## Finding the pressure that gives CuAu (P4/mmm) a chosen volume per atom

We want to know at which pressure the volume per atom of CuAu (P4/mmm) comes to 14.27 Å³, allowing a deviation of 0.02 Å³. Calculations with WC in Quantum ESPRESSO give the answer. Calculations are available at 0, 1.5, 3, 4.5 and 6 GPa and at no other settings.

At 3 GPa, the first run gives a value of 14.05 Å³. To correct a value that is too low, we use the fact that pressure lowers the volume per atom. This leads to 0 GPa, and the run gives 14.28 Å³. Since this is close enough to 14.27 Å³, the search is complete.